Which of these 11 crystals of space group P3m1 reaches a minimum optical phonon frequency of 155.1 cm⁻¹, to within 5.0 cm⁻¹? Candidates were calculated one by one, PBE in VASP.

The table lists the bulk modulus for each candidate, from previous calculations.

| candidate | bulk modulus (GPa) |
|---|---|
| AlCuNCl | 108.13 |
| K2Sn2SbP | 23.66 |
| Cd2HgS3 | 52.84 |
| Al3NiCu | 118.96 |
| In3SbP2 | 48.68 |
| Al3AsPN | 89.23 |
| AlGa3Sb4 | 45.13 |
| K2Mg2SbP | 21.22 |
| Ga2SbP | 55.40 |
| Zn2BeSeS2 | 69.98 |
| NbMoCN | 314.53 |

For crystals of space group P3m1, previous results show a trend: higher bulk modulus, mostly higher minimum optical phonon frequency. The choice of candidates follows it.

Zn2BeSeS2 first: 57.2 cm⁻¹. That is below target. Next is Al3NiCu, with a higher bulk modulus of 118.96 GPa. Result: 156.6 cm⁻¹. This crystal meets the target within the tolerance. Total: two runs.